This search determines the pressure that gives HfSn3O8 (Pmmm) a volume per atom of 10.859 Å³ within 0.010 Å³. Each run is a PBEsol calculation in GPAW 26.7.0. The available settings are limited to 0, 1.5, 3, 4.5 and 6 GPa.

Starting at 6 GPa, the result is 10.592 Å³.

The last result is too low. Given that pressure lowers the volume per atom, the search moves to 3 GPa. This setting yields 10.723 Å³.

From a straight line through the two latest points, the target lies at about −0.1 GPa. At 0 GPa, the nearest setting, the result is 10.862 Å³.

This is within the tolerance, and the search ends here.